### Search among crystals that contain carbon for a given minimum direct gap

Which of 14 crystals that contain carbon had a minimum direct gap of 3.122 eV, to within 0.100 eV, was determined by calculating one candidate at a time with PBE+D3(BJ) in SIESTA. Earlier calculations had already given the volume per atom of every candidate. These values were as follows.

\begin{tabular}{lrr}
\hline
candidate & structure & volume per atom (Å³) \\
\hline
Si3PbC4 & Pmm2 & 12.077 \\
SiC & wurtzite & 10.435 \\
Na2CO3 & P6\_3/mmc & 12.197 \\
SiPbC2 & P3m1 & 14.347 \\
Ga2CS & P3m1 & 16.240 \\
LiC & Immm & 11.257 \\
SiSnC2 & P3m1 & 13.306 \\
Al4C3 & R-3m & 11.488 \\
GeSiC2 & P3m1 & 11.265 \\
Na2Zn2SeC & P4mm & 16.661 \\
Ag2CO3 & P6\_3/mmc & 13.669 \\
KCaCO3F & P-6m2 & 14.364 \\
SiSnC2 & P6\_3mc & 13.287 \\
CO2 & Ima2 & 9.241 \\
\hline
\end{tabular}

In earlier results for crystals that contain carbon, those with a larger volume per atom had mostly shown a smaller minimum direct gap. The candidates were selected on this basis. The search started with SiC, for which the result was 3.953 eV. A result that high called for a larger volume per atom. The next candidate, Al4C3, with a volume per atom of 11.488 Å³, gave 1.957 eV. A linear estimate through the last two results suggested a volume per atom near 10.873 Å³. The nearest remaining candidate, LiC at 11.257 Å³, yielded 3.122 eV. The result matched the target of 3.122 eV within the tolerance, so this crystal was the one sought.